# A crystal with a given minimum direct gap among crystals of three elements

Which of 13 crystals of three elements has a minimum direct gap of 2.4 eV, within 0.2 eV? The minimum direct gap is calculated with AM05 in VASP, one candidate at a time. The crystal structures were relaxed beforehand with r2SCAN.

Candidates with their known mean atomic mass:

\begin{tabular}{lrr}
\hline
candidate & structure & mean atomic mass (u) \\
\hline
K2TiF6 & P-3m1 & 26.7 \\
HfSnO4 & Pmn2\_1 & 60.2 \\
Cd4Te3S & Cm & 108.1 \\
InCu7O4 & C2/m & 52.0 \\
La2TiO5 & Pnma & 50.7 \\
WSnO5 & C2 & 54.6 \\
YTaO4 & P2\_1/c & 55.6 \\
ZnRh2O4 & spinel & 47.9 \\
Lu2Si2O7 & C2/m & 47.1 \\
Ca4Nb2O9 & P-3m1 & 32.7 \\
WTeO6 & Cmmm & 50.9 \\
LiNbO3 & R3c & 29.6 \\
ZnCdSe2 & P-4m2 & 83.9 \\
\hline
\end{tabular}

Guide: for crystals of three elements, earlier results show a smaller minimum direct gap mostly where the mean atomic mass is higher.

First: ZnCdSe2, giving 0.8 eV.

The result is too low. HfSnO4, with the lower mean atomic mass of 60.2 u, follows and gives 2.4 eV.

This crystal is therefore the answer, found after two runs.